A surface energy of 1.08 J/m², within 0.03 J/m², is the target of this search among 12 films that contain magnesium. For each candidate, the surface energy is obtained from a separate r2SCAN calculation in VASP. The following table lists the mean nearest-neighbour distance of every candidate, as known from earlier calculations.

| candidate | crystal structure | film | mean nearest-neighbour distance (Å) |
|---|---|---|---|
| MgHg2S3(11-20) | P3m1 | 8.2 Å | 2.45 |
| MgHg2Te3(100) | I-4m2 | 9.2 Å | 2.77 |
| MgO(001) | rock salt | 6.3 Å | 2.09 |
| Mg2Ge(111) | antifluorite | 7.4 Å | 2.71 |
| Mg3ZnCd2Te6(010) | Cm | 13.6 Å | 2.72 |
| MgCd2S3(010) | Imm2 | 12.2 Å | 2.46 |
| MgS(10-10) | P6_3mc | 10.4 Å | 2.36 |
| MgTe(10-10) | P6_422 | 6.5 Å | 2.70 |
| MgAg3(111) | Cu3Au type | 9.4 Å | 2.87 |
| MgZnSe2(110) | I-42d | 6.2 Å | 2.43 |
| Mg2SeS(100) | Pmmn | 7.5 Å | 2.47 |
| Mg4ZnO5(100) | C2/m | 4.3 Å | 1.86 |

In earlier results for films that contain magnesium, the surface energy is mostly lower when the mean nearest-neighbour distance is larger. The selection of candidates is based on this.

The calculation of Mg3ZnCd2Te6(010) is carried out first and gives 0.33 J/m². This result is below the target, so a crystal with a smaller mean nearest-neighbour distance is taken next: MgHg2S3(11-20), whose mean nearest-neighbour distance is 2.45 Å. It gives 0.35 J/m². A smaller mean nearest-neighbour distance is sought in the next candidate because the last result lies below the target. This leads to MgO(001), with 2.09 Å, which gives 1.10 J/m². The search ends here, since this crystal reaches the target of 1.08 J/m² within the tolerance after three runs.